PBE calculations in VASP 6.6.1, done one candidate at a time, are used to find which of 13 crystals of space group P6_3/mmc has a mean nearest-neighbour distance within 0.04 Å of 2.71 Å.

Each candidate is listed with its mean atomic mass, which is known beforehand.

| candidate | mean atomic mass (u) |
|---|---|
| YGaAu | 119 |
| Ca2Sn | 66 |
| PrAuPb | 182 |
| Ta3AlC2 | 99 |
| Hf3C2 | 112 |
| Au | 197 |
| Ti3Ga | 53 |
| V2GaN | 46 |
| TlCuO2 | 75 |
| ScOs2 | 142 |
| LuAlO3 | 50 |
| TaCo2 | 100 |
| PrAuSn | 152 |

The choice is guided by earlier results for crystals of space group P6_3/mmc, in which a higher mean atomic mass mostly goes with a larger mean nearest-neighbour distance.

1. First, PrAuPb is calculated, with a result of 3.04 Å.
2. The result is too high. Going to a lower mean atomic mass leads us to ScOs2 (mean atomic mass 142 u), with a result of 2.71 Å.

This crystal therefore meets the target of 2.71 Å, and the search is complete.